**Maximum zone-centre phonon frequency without LO shift among crystals of space group I4/mmm**

We calculate the maximum zone-centre phonon frequency without LO shift of 11 crystals of space group I4/mmm one after the other with PBE in CP2K, until a value lies within 40.0 cm⁻¹ of 246.9 cm⁻¹. For each candidate, the mean nearest-neighbour distance is known from earlier calculations:

```
candidate  mean nearest-neighbour distance (Å)
TiMo2                                    2.712
HfH2                                     2.032
CeCo2Si2                                 2.446
Y2GaN3                                   2.207
WGe2                                     2.709
TiH2                                     1.912
MoC2                                     1.669
CoNi2Sn6                                 2.729
Al2Ru                                    2.606
ZrH2                                     2.078
Al2Mo                                    2.693
```

Earlier results show a trend for crystals of space group I4/mmm. Those whose mean nearest-neighbour distance is larger mostly have a lower maximum zone-centre phonon frequency without LO shift, and this guides the selection.

The first candidate is ZrH2, with a maximum zone-centre phonon frequency without LO shift of 1292.5 cm⁻¹.

That is too high, so a crystal with a larger mean nearest-neighbour distance comes next: CoNi2Sn6, with a mean nearest-neighbour distance of 2.729 Å. It gives 176.1 cm⁻¹.

From a straight line through the last two points, the target lies at a mean nearest-neighbour distance of about 2.688 Å, so Al2Mo, the nearest remaining candidate at 2.693 Å, is next and gives 299.5 cm⁻¹.

To bring the value down, TiMo2 is chosen for its larger mean nearest-neighbour distance of 2.712 Å. It yields 257.1 cm⁻¹.

This crystal fits the requirement within the tolerance, which completes the search after four runs.